Goal: among 13 films that contain germanium, find one with an ionisation energy of 5.1 eV within 0.1 eV. The ionisation energy is computed with PBE in the unnamed plane-wave code for one candidate after another. The candidates and their mean nearest-neighbour distances, taken from earlier calculations, are listed below.

<table>
<tr><th>candidate</th><th>crystal structure</th><th>film</th><th>mean nearest-neighbour distance (Å)</th></tr>
<tr><td>K2Au2GeSe4(010)</td><td>Fddd</td><td>10.5 Å</td><td>2.62</td></tr>
<tr><td>ZnGeN2(11-20)</td><td>R3m</td><td>9.7 Å</td><td>1.87</td></tr>
<tr><td>CaMgGe(110)</td><td>half-Heusler</td><td>14.4 Å</td><td>2.87</td></tr>
<tr><td>ZnGeP2(110)</td><td>I-42d</td><td>9.7 Å</td><td>2.33</td></tr>
<tr><td>Mg4SiGe(101)</td><td>P4/mmm</td><td>10.9 Å</td><td>2.72</td></tr>
<tr><td>Si3Ge3Sn2C2(010)</td><td>Cm</td><td>3.8 Å</td><td>2.05</td></tr>
<tr><td>Si4Ge2SnC3(11-20)</td><td>R3m</td><td>3.5 Å</td><td>1.98</td></tr>
<tr><td>HfGeO4(100)</td><td>Cmmm</td><td>13.2 Å</td><td>1.92</td></tr>
<tr><td>GeO2(001)</td><td>rutile</td><td>7.3 Å</td><td>1.85</td></tr>
<tr><td>MgGeO3(001)</td><td>C2/m</td><td>17.2 Å</td><td>1.81</td></tr>
<tr><td>SiGe2Pb3C6(10-10)</td><td>P31m</td><td>5.2 Å</td><td>1.89</td></tr>
<tr><td>Zn3GeO4(11-20)</td><td>R3m</td><td>6.8 Å</td><td>1.91</td></tr>
<tr><td>MgGeP2(010)</td><td>Pna2_1</td><td>8.2 Å</td><td>2.35</td></tr>
</table>

Earlier results for films that contain germanium show that those with a larger mean nearest-neighbour distance mostly have a lower ionisation energy. This relation guides the choice among the candidates. Starting with CaMgGe(110), I obtain an ionisation energy of 3.7 eV. That is too low, so the next candidate should have a smaller mean nearest-neighbour distance. I chose MgGeP2(010), whose mean nearest-neighbour distance is 2.35 Å. It gives 5.5 eV. Above the target, so next comes K2Au2GeSe4(010), whose mean nearest-neighbour distance is larger at 2.62 Å. It gives 5.1 eV. This crystal meets the criterion, so I stopped after three runs.